The search covers 13 crystals that contain arsenic and stops at one whose minimum direct gap is 0.29 eV, within 0.04 eV. Calculations use PBE in CP2K, one candidate per run.

For each candidate, the volume per atom is already known from earlier calculations:

```
candidate     structure  volume per atom (Å³)
Al2GaInAs3P          Pm                  24.3
Ga4As3P             R3m                  23.2
Ga3In2As2P3          Cm                  24.3
Ga4As3P           I-42m                  23.1
LiCdAsO4            I-4                  15.1
Al3Ga2Sb2As3         Cm                  26.3
GaIn3AsP3          Amm2                  26.0
LiZr2AsO6        P4/mmm                  13.9
GaAl3As4           Amm2                  23.8
Al5SbAs2P2        I-4m2                  23.7
Nb2PbAs2O9       I4/mmm                  12.9
Al3InAs4          P-43m                  24.9
Sr6BiAsN2         Fm-3m                  28.1
```

Earlier results for crystals that contain arsenic show that those with a larger volume per atom mostly have a smaller minimum direct gap. The search uses this to choose the next candidate.

The search starts with Al2GaInAs3P, which gives 0.80 eV. The result is too high, so the next candidate has a larger volume per atom: Sr6BiAsN2, with 28.1 Å³. It gives 0.30 eV. The result is close enough to the target, and the search stops at this crystal.